The task is to find the biaxial strain in the (0001) plane that brings the band gap of MgAl2C2 (P-3m1) to 1.55 eV, within 0.01 eV. Each run is a PBEsol calculation in FLEUR. Runs are available only at -1.2, 0, +1.2 and +2.4 %.

The starting point is +1.2 %. There the value is 1.61 eV. This value is too high. One run does not show which way to go. So a second run is made at 0 %, and it gives 1.65 eV. By a linear estimate, the target lies at about +3.0 %. The nearest setting available is +2.4 %, which yields 1.55 eV. The result is close enough to 1.55 eV. The search is complete after three runs.